This search looks for the pressure at which the volume per atom of Tl3AsS3 (R3m) equals 24.920 Å³, to within 0.300 Å³. All runs are done with PBE in CP2K 2026.2. Runs can only be done at 0, 2, 4 and 6 GPa.

A first run at 0 GPa gives 29.153 Å³. The current result is too high, and pressure lowers the volume per atom. The search therefore continues with 2 GPa, which gives 26.431 Å³. Drawing a straight line through the last two results puts the target near 3.1 GPa. The next run is at 4 GPa, the nearest setting available, and gives 24.938 Å³. This is within the tolerance, and the search ends after three runs.